I have 12 point defects in crystals that contain nitrogen to choose from and want one with a maximum gap near the Fermi level of 1.639 eV, within 0.060 eV. The maximum gap near the Fermi level is calculated with PBE in VASP, candidate by candidate. From earlier calculations I already know the distance to the site's neighbours of each candidate:

| candidate | crystal structure | defect | mean distance to neighbours (Å) |
|---|---|---|---|
| Sc4AlN5 | R-3m | In-doped, cell of 40 atoms | 2.2644 |
| Sc2GaN3 | P-3m1 | Sn-doped, cell of 24 atoms | 2.2150 |
| Y2Sc2Al3N7 | R-3m | 14.3% O | 2.2840 |
| AlGaPN | R3m | Sn-doped, cell of 28 atoms | 2.3443 |
| Sc2AlInN4 | Cm | 25% Hf | 2.2450 |
| Si3GeSn2N8 | Pm | Sb-doped, cell of 28 atoms | 2.0635 |
| Si3Ge3N8 | R-3m | Sb-doped, cell of 28 atoms | 2.0193 |
| AlGa4B3N8 | Pmm2 | Si-doped, cell of 32 atoms | 1.7593 |
| Si2GeN4 | Cc | 12.5% C | 1.8544 |
| Sr2NCl | R-3m | In-doped, cell of 28 atoms | 2.3689 |
| MgTiN2 | Pnma | O-doped, cell of 32 atoms | 2.1331 |
| AlGaIn2N4 | P3m1 | Zn-doped, cell of 32 atoms | 2.1039 |

Earlier results for point defects in crystals that contain nitrogen show that those with a larger distance to the site's neighbours mostly have a smaller maximum gap near the Fermi level. I use this to guide my choice.

The first candidate is Si-doped AlGa4B3N8. Its maximum gap near the Fermi level comes out as 2.766 eV.

The result lies above the target. Next I take Sb-doped Si3GeSn2N8, with a larger distance to the site's neighbours of 2.0635 Å, and obtain 1.029 eV.

A straight line through the last two results puts the target at a distance to the site's neighbours of about 1.9567 Å. Of the crystals left, Sb-doped Si3Ge3N8 comes nearest, with 2.0193 Å, and it gives 1.549 eV.

That is too low, so I turn to a crystal with a smaller distance to the site's neighbours: Si2GeN4 with 12.5% C, whose distance to the site's neighbours is 1.8544 Å. It gives 1.781 eV.

My four runs did not turn up the crystal I was after. Judging by the results and by the rule that steered the search, its distance to the site's neighbours ought to lie between 1.8544 Å and 2.0193 Å. I have no untried candidate there, so I stop. The best I found was Sb-doped Si3Ge3N8, at 1.549 eV.